Our aim is to tune the biaxial strain in the (001) plane until the magnetocrystalline anisotropy per volume of MnNi (CsCl type) equals 0.11 MJ/m³ within 0.02 MJ/m³, with every step computed using PBEsol in VASP 6.6.1. The settings available for the runs are limited to -0.5, 0, +0.5 and +1 %.

The search opens with a run at 0 %, and the result is 0.00 MJ/m³. So far the value is below the target. To learn which way to go, we make a second run at -0.5 %, and it returns -0.11 MJ/m³. The linear estimate based on the two most recent runs is about +0.50 %. Since +0.5 % is the nearest setting available, we calculate there and find 0.12 MJ/m³. With this result inside the tolerance, the search stops, having taken three runs in total.